Finding a crystal with a given band gap among crystals that contain tungsten

Our task is to find a crystal. It should have a band gap of 3.876 eV, within 0.020 eV. The candidates are 11 crystals that contain tungsten, and we calculate them one by one with G0W0@PBE in VASP. All structures had been relaxed in advance. That relaxation used r2SCAN+rVV10, a different method. The table below lists the mean atomic mass of every candidate. These values are already known.

```
candidate	structure	mean atomic mass (u)
WMo3S8	Pmm2	61
W2Te2SeS	P3m1	122
WMo3Te3Se3S2	Pm	96
W4TeSe3S4	Pm	102
W2TeS3	P3m1	99
W2TeSe2S	Pm	114
WMo3Se8	Pmm2	92
WCl6	Im-3m	57
W4Te7Se	Pm	142
WMoTeSe3	Cm	107
WMo3TeSe3S4	Pm	80
```

Here is a useful pattern from earlier results. Among crystals that contain tungsten, the band gap is mostly smaller when the mean atomic mass is higher. This guides the search. Let us begin with WMo3Se8. Its band gap is 1.248 eV. The target is higher than this. We move to a crystal with a lower mean atomic mass. That is WCl6, at 57 u. The result is 3.875 eV. So this crystal matches the target of 3.876 eV. We can stop the search now.